The strain along [11-20] under uniaxial stress is sought at which the density of HfTi2Nb2N5 (R3m) comes to 8.67 g/cm³, to within 0.01 g/cm³. Runs use PBEsol with VASP 6.6.1. Calculations are available only at -3, -2, -1 and 0 %.

The search begins at 0 % with a result of 8.63 g/cm³.

The last result is too low. As stretching a crystal usually lowers its density, the next candidate is −1 %, whose run gives 8.67 g/cm³.

The result meets the target of 8.67 g/cm³ within the tolerance. The search is complete.